A target longitudinal speed of sound among crystals that contain tin

Calculations with PBEsol in Quantum ESPRESSO 7.5 are made one candidate at a time, to find which of 9 crystals that contain tin has a longitudinal speed of sound of 6.412 km/s, within 0.100 km/s. The table below lists the mean nearest-neighbour distance of each candidate, taken from earlier calculations.

| candidate | structure | mean nearest-neighbour distance (Å) |
|---|---|---|
| CaCu2SnSe4 | I-42m | 2.491 |
| Si2SnC | Fmm2 | 1.988 |
| CuRh2Sn | Heusler | 2.653 |
| Si2GeSnO8 | Cmmm | 1.825 |
| SnPb2S3 | P-3m1 | 2.911 |
| SiSn3C4 | P-43m | 2.017 |
| Ge2SnPb | P-4m2 | 2.681 |
| SrGaSnH | P3m1 | 2.173 |
| SiSn | wurtzite | 2.590 |

Earlier results for crystals that contain tin show that those with a larger mean nearest-neighbour distance mostly have a lower longitudinal speed of sound, which helps guide the choice.

Starting with SnPb2S3, the calculation gives 3.872 km/s. Since the value is below the target, CaCu2SnSe4 follows, its mean nearest-neighbour distance of 2.491 Å being smaller. It returns 3.684 km/s. The result for CaCu2SnSe4 moved away from the target, against the rule of thumb, so mean nearest-neighbour distance is not all that counts. The search goes on. To bring the value up, a crystal with a smaller mean nearest-neighbour distance is chosen: Si2SnC, at 1.988 Å. It gives 6.359 km/s. This crystal fits, and the search ends here.